Our goal is a band gap of 8.879 eV for H15C7N2ClO4 (P1), within 0.010 eV, and the setting we can change is the pressure. We find it by running M05-2X calculations in VASP. The crystal structures used here were relaxed beforehand with a different method, rVV10. To answer this, we work with a short list of settings: 0, 1, 2, 3 and 4 GPa. No other settings can be used for the runs.

The search starts at 0 GPa, where the result is 8.758 eV.

With 2 GPa, the next run gives 8.880 eV. We chose this setting because the first run, made at one end of the range, gave a value that was too low, which leaves only the settings on one side. This is within the tolerance, so we stop. In total the search needed two runs.